The aim is to find, among 14 crystals that contain aluminium, one with a bulk modulus of 114 GPa within 5 GPa. Candidates are calculated one after the other with r2SCAN in the unnamed code.

The table below lists the volume per atom of each candidate from earlier calculations.

```
candidate,volume per atom (Å³)
AlIn3P3N (P3m1),21.7
Al3Cu (P4/mmm),14.6
AlCuAg (P3m1),14.8
ScAlIn2O4 (P-3m1),13.0
Al3CuP2Se2 (P-4m2),21.1
GaAlN2 (Pmn2_1),10.9
AlCuIr2 (P3m1),13.6
AlP (NiAs type),16.0
AlAg (P-6m2),16.6
TiAlCu (I4mm),14.3
AlNi3 (Cu3Au type),11.0
Al5CuRuW (P4/mmm),14.1
AlGa2N3 (I-4m2),11.1
AlGaIn4Sb6 (P3m1),33.2
```

For crystals that contain aluminium, earlier results indicate that the bulk modulus is mostly lower where the volume per atom is larger. The choice of candidates follows this.

1. We start with AlIn3P3N, which gives 82 GPa.
2. This lies below the target. With its smaller volume per atom of 16.6 Å³, AlAg is calculated next and gives 99 GPa.
3. A linear estimate from the last two results places the target near a volume per atom of 12.1 Å³. The closest remaining candidate is ScAlIn2O4, at 13.0 Å³, with 140 GPa.
4. A straight line through the last two results puts the target at a volume per atom of about 15.3 Å³. Of the remaining candidates, AlCuAg comes nearest (14.8 Å³) and gives 116 GPa.

This crystal meets the target of 114 GPa within the tolerance, and the search stops.